For GaAg2BSe4 (I-4), the question was at which share of Se replaced by Te its volume per atom would equal 21.5 Å³, to within 0.3 Å³. Runs with PET-OMAD-S+D3(BJ) in UPET were made to answer it. Runs could be performed only at 0, 25, 50, 75 and 100 %.

The first run, at 50 %, gave 23.1 Å³. The value was too high. Since one run alone did not show which way to go, a second run followed at 100 %, giving 25.8 Å³.

A straight line through the last two runs reached the target at about 20 %. The nearest available setting was 25 %, which gave 21.5 Å³. The result lay within the tolerance of the target, so the search for 21.5 Å³ was complete after three runs.